The goal here is to find the biaxial strain in the (001) plane at which In4CuAg3 (Pmm2) has a mean nearest-neighbour distance of 2.825 Å, within 0.001 Å. We answer this with r2SCAN, using VASP 6.6.1. Calculations are available at -0.75, 0, +0.75 and +1.5 % and at no other settings.

The first run, at 0 %, gives 2.817 Å.

To correct a value that is too low, we use the fact that stretching a crystal usually moves its atoms apart. This leads to +1.5 %, and the run gives 2.834 Å.

Following a straight line through the last two points, the target should lie near +0.71 %. So the next run is at +0.75 %, the closest setting, and gives 2.825 Å.

With this result close enough to 2.825 Å, the search ends after three runs.